### Crystals of space group Cm screened by formation energy

Goal: a formation energy of −0.6195 eV/atom, with a tolerance of 0.0200 eV/atom. Candidates: 15 crystals of space group Cm. Method: PBE+D3(BJ) in the unnamed code, one crystal per run.

Candidates and their volume per atom, from earlier calculations:

```
candidate       volume per atom (Å³)
SnSeICl                         32.3
TaBiS4                          22.3
BiSbS3                          24.3
In6Se5S                         28.8
Bi2As2Te3Se3                    28.1
NbWSe4                          20.2
Al6Se5S                         24.0
GeSnSe3S                        23.1
Al2Ga4Tl6Se9S3                  27.0
Ga6Se5S                         24.0
VWMo2S8                         17.0
TiNbSnTe6                       27.4
BiSb3Te2Se3S                    28.5
Al6TeSe2S3                      23.9
Bi4I3Br                         38.5
```

The choice rests on earlier results for crystals of space group Cm. There, the formation energy is mostly higher where the volume per atom is larger.

A first run on GeSnSe3S returns a formation energy of −0.2913 eV/atom.

The last result is above the target, so the search moves to a smaller volume per atom. VWMo2S8, with 17.0 Å³, gives −0.9946 eV/atom.

Joining the last two results by a straight line points to a volume per atom of roughly 20.3 Å³. NbWSe4 lies nearest with 20.2 Å³ and yields −0.7039 eV/atom.

The last two points suggest, on a straight line, a volume per atom of about 21.1 Å³. With 22.3 Å³, TaBiS4 is the closest remaining choice, giving −0.6289 eV/atom.

With this result, the crystal sought is identified.